We search 12 crystals that contain antimony for one with a longitudinal speed of sound of 3.865 km/s. A deviation of up to 0.100 km/s is accepted. Each candidate is calculated in turn with PET-MAD-S 1.6 in UPET 0.3.1. For every candidate, the mean atomic mass is known beforehand. The following table gives it.

```
candidate     structure  mean atomic mass (u)
GaIn3SbP3            Pm                 78.61
In4GeSb2Se        I-42m                106.80
AlB3Sb2P2          Amm2                 45.61
AlGa7Sb4As4          Pm                 81.36
Ga2InSbAsP         Pmm2                 80.32
In10Sb3As6P          P1                 99.70
Ga4SbP3           P-43m                 61.70
AlIn3Sb3As          R3m                101.46
Al5SbAsP3           R3m                 42.45
In8Sb3P5             Pm                 89.92
Al2GaBSb4            Cm                 77.69
Al2In3Sb3As2       Imm2                 91.35
```

Earlier results for crystals that contain antimony help here. In them, mean atomic mass and longitudinal speed of sound mostly move in opposite directions. The choice of candidate follows from this. The search begins with AlGa7Sb4As4, which gives 4.449 km/s. The result is too high. The search moves to a higher mean atomic mass. The next candidate is Al2In3Sb3As2, at 91.35 u. It yields 4.121 km/s. By a straight line through the last two results, the target lies near a mean atomic mass of 99.15 u. We take In10Sb3As6P, whose mean atomic mass of 99.70 u is closest among those left. It gives 3.888 km/s. This value is close enough to 3.865 km/s. The search is complete after three runs.